For Ge2Sn2Te3Se (Cm), the strain along [001] under uniaxial stress is adjusted until the calculated density lies within 0.005 g/cm³ of 5.872 g/cm³. All runs use PET-OMat-S in UPET. The set of permitted settings is restricted to -1.5, -0.75, 0, +0.75 and +1.5 %.

The search begins at −0.75 %, where the value obtained is 5.919 g/cm³. The setting 0 % is chosen next, since the value so far is too high and stretching a crystal usually lowers its density. The calculation at 0 % gives 5.890 g/cm³. From the last two runs a linear estimate gives about +0.47 %, so the next run is at +0.75 %, the nearest setting to it. It returns 5.870 g/cm³. The result lies within the tolerance, so the search ends here.